## Finding the shear strain between [001] and [110] that gives AlAs (zinc blende) the wanted band gap

Using mBJ in VASP 6.6.1, we look for the shear strain between [001] and [110] at which the band gap of AlAs (zinc blende) equals 2.16 eV to within 0.01 eV. The structures used here were not relaxed with the same method: they had been relaxed with PBE beforehand. Keep in mind that calculations are available only at 0, +1.5, +3 and +4.5 %, so the answer has to be one of these settings.

Starting at 0 %, we find 2.23 eV.

Result of the first run, at an extreme setting: too high. Settings on one side are therefore excluded, and +1.5 % is run next. It gives 2.16 eV.

That is within the tolerance, which ends the search after two runs.